# A crystal with a chosen shear modulus from among crystals that contain yttrium

Among 10 crystals that contain yttrium, we look for one whose shear modulus comes to 18.1 GPa within 0.8 GPa, calculating the shear modulus with PBE+D3(BJ) in VASP for one candidate after another.

Previous calculations have already established the formation energy of the candidates, and these values are listed here.

```
candidate	formation energy (eV/atom)
LaYI6 (R3)	-1.787
LaYGeI2 (P2/m)	-1.448
YTeCl (P6_3mc)	-1.760
LaYGeI2 (R3m)	-1.448
YAlO3 (P3m1)	-3.093
Y2Se3 (R-3m)	-1.846
YBiS2O (P4/nmm)	-1.855
Y2Te2S (R-3m)	-1.586
YIO (P4/nmm)	-2.961
LaYI2O2 (Imma)	-2.979
```

Earlier results for crystals that contain yttrium show that those with a higher formation energy mostly have a lower shear modulus. This guides the choice among the candidates. The first candidate is YTeCl, whose shear modulus comes out as 11.6 GPa. To raise the result, a crystal with a lower formation energy is chosen, namely YBiS2O at −1.855 eV/atom, and it yields 32.1 GPa. This is too high, so a crystal with a higher formation energy comes next: LaYI6, whose formation energy is −1.787 eV/atom. It gives 5.5 GPa. As the last result is too low, we move to Y2Se3, whose formation energy is lower at −1.846 eV/atom, and obtain 17.9 GPa. With this value inside the tolerance, the crystal in question has been found.